The task is to find, among 17 films that contain yttrium, a crystal with a band gap of 4.280 eV, within 0.200 eV. Candidates are calculated one at a time with PBE in the unnamed plane-wave code.

Values of mean nearest-neighbour distance for all candidates are available from previous calculations:

| candidate | crystal structure | film | mean nearest-neighbour distance (Å) |
|---|---|---|---|
| Y3In2N5(11-20) | R-3m | 3.4 Å | 2.1535 |
| Y2AlSi2(100) | Immm | 10.2 Å | 2.6846 |
| YSc4N5(100) | C2/m | 18.8 Å | 2.1743 |
| CsYAg8(010) | C2/m | 4.7 Å | 2.9106 |
| Y2ScAlO6(11-20) | P-6m2 | 3.5 Å | 1.9586 |
| Y2O3(11-20) | P-3m1 | 7.3 Å | 2.1670 |
| Y2Ni2BiSb(11-20) | R3m | 6.8 Å | 2.6812 |
| YAlO3(11-20) | R-3c | 5.3 Å | 1.9272 |
| Y2ZnPt(110) | P4/mmm | 10.1 Å | 2.9207 |
| Cs2YAgF6(110) | Fm-3m | 10.0 Å | 2.3782 |
| YSc3Al2In3N9(010) | – | 7 Å, Al at the surface | 2.1727 |
| LaY4N5(11-20) | R-3m | 7.0 Å | 2.2370 |
| YTaGa6(100) | I4mm | 10.0 Å | 2.7865 |
| NaY2ScS4(010) | C2/m | 3.9 Å | 2.5928 |
| YPtSb(110) | half-Heusler | 9.2 Å | 2.7708 |
| Y2Si2O7(110) | C2/m | 10.8 Å | 1.7477 |
| YSc2N3(001) | Cmcm | 9.3 Å | 2.2056 |

In earlier results for films that contain yttrium, the band gap is mostly smaller when the mean nearest-neighbour distance is larger. This relation is used to select the next candidate. For YAlO3(11-20), the first candidate, the band gap comes out as 3.926 eV. The value lies below the target, so Y2Si2O7(110), whose mean nearest-neighbour distance is smaller at 1.7477 Å, is calculated next. It gives 4.222 eV. This lies inside the tolerance, which identifies this crystal as the one sought.